Fe (bcc): locating a target maximum atomic spin moment as a function of thickness of a film with (111) faces

The thickness of a film with (111) faces at which the maximum atomic spin moment of Fe (bcc) reaches 2.746 μB, within 0.005 μB, is determined from PBE+rVV10L calculations performed with VASP 6.6.1. The crystal structures had been relaxed beforehand with PBEsol. The search was confined to the discrete settings 4, 5.6, 7.2 and 8.9 Å.

At 4 Å, a value of 2.843 μB is obtained. The value from the first run at an extreme setting was found to be too high, which left settings on one side only. 7.2 Å was taken next and gave 2.778 μB. The direction is confirmed but the distance is too short, so the next run is placed at 8.9 Å. It results in 2.745 μB. The tolerance is therefore satisfied, and the search was completed after three runs.